# On the choice of biaxial strain in the (001) plane that gives KLaZr2O6 (I-42m) a desired in-plane stress

Calculations with r2SCAN in VASP 6.6.1 are used to determine the biaxial strain in the (001) plane at which KLaZr2O6 (I-42m) attains an in-plane stress of 3.73 GPa, to within 0.70 GPa. At our disposal are runs at the settings -2.4, -1.2, +1.2 and +2.4 % and at no others, and it is within this set that the answer has to be found.

Starting at -1.2 %, one obtains -3.65 GPa.

It is known that more stretching needs more tensile stress. With the current value too low, this fixes the side on which the search must continue, and the run with +2.4 % returned 6.55 GPa.

Drawing a straight line through the last two points, one expects the target near +1.4 %. The run at +1.2 %, the nearest setting to this, yields 3.41 GPa.

The result falls within the tolerance of the target, and the search is complete after three runs.